## Adjusting biaxial strain in the (11-20) plane to reach a set volume per atom for ZnS (wurtzite)

Runs with PET-OMat-S in UPET are used to locate the biaxial strain in the (11-20) plane at which the volume per atom of ZnS (wurtzite) equals 19.92 Å³, within 0.04 Å³. Available settings for the runs: -3.6, -2.4, -1.2 and 0 %. No other values can be run.

First run at 0 %: 20.23 Å³. Current value: too high. Since stretching a crystal usually gives it more volume, the next setting is -2.4 %. Result: 19.66 Å³. From a linear estimate through the last two points, the target lies at about -1.3 %. The nearest setting available is -1.2 %, which gives 19.93 Å³. That meets the target 19.92 Å³ within tolerance. Search stopped after three runs.